Bulk modulus of crystals that contain cadmium: locating a target value

Problem: which of 13 crystals that contain cadmium has a bulk modulus of 26.28 GPa, within 1.00 GPa? The bulk modulus is calculated with PBE+D3(BJ) in CP2K 2026.2, one candidate at a time. For each candidate, the formation energy is already available from previous calculations:

<table>
<tr><th>candidate</th><th>formation energy (eV/atom)</th></tr>
<tr><td>Cd2AsCl (P3m1)</td><td>-0.35</td></tr>
<tr><td>Cd2SbCl (R3m)</td><td>-0.30</td></tr>
<tr><td>CdSnTeSe (Pmm2)</td><td>-0.39</td></tr>
<tr><td>Cd3HgSe2S2 (Pmm2)</td><td>-0.50</td></tr>
<tr><td>CdSe (NiAs type)</td><td>-0.47</td></tr>
<tr><td>Cd6SeS5 (P-4m2)</td><td>-0.71</td></tr>
<tr><td>CdSnAsP (R3m)</td><td>-0.02</td></tr>
<tr><td>Cd2PCl (R3m)</td><td>-0.39</td></tr>
<tr><td>CdSnBiP (R3m)</td><td>0.05</td></tr>
<tr><td>ZnCd2SeS2 (P3m1)</td><td>-0.68</td></tr>
<tr><td>Cd4Te3Se (P-43m)</td><td>-0.39</td></tr>
<tr><td>Cd4TeSe3 (P-43m)</td><td>-0.49</td></tr>
<tr><td>Cd3TeSe2 (P-3m1)</td><td>-0.41</td></tr>
</table>

In earlier results for crystals that contain cadmium, the formation energy and the bulk modulus mostly move in opposite directions: a higher formation energy, a lower bulk modulus. This trend guides the search among the candidates.

The first candidate is Cd2PCl. Its bulk modulus comes out at 33.61 GPa.

Too high. Next is a crystal with a higher formation energy, namely Cd2SbCl (-0.30 eV/atom), which gives 26.17 GPa.

The tolerance is met, and the search ends with this crystal.